This section describes a search for the strain along [100] under uniaxial stress that brings the transverse strain of HfTiSi3Ge (C2) to 0.17 %, within a tolerance of 0.02 %. All runs used PBEsol in the unnamed code. Runs could be performed only at -1, -0.5, +0.5 and +1 %.

Starting at +0.5 %, we obtain -0.09 %.

Our value is too low. We know that a crystal that is stretched in one direction usually shrinks across it, so the next setting to try is -1 %, and it yields 0.17 %. This is within the tolerance, so the search is complete.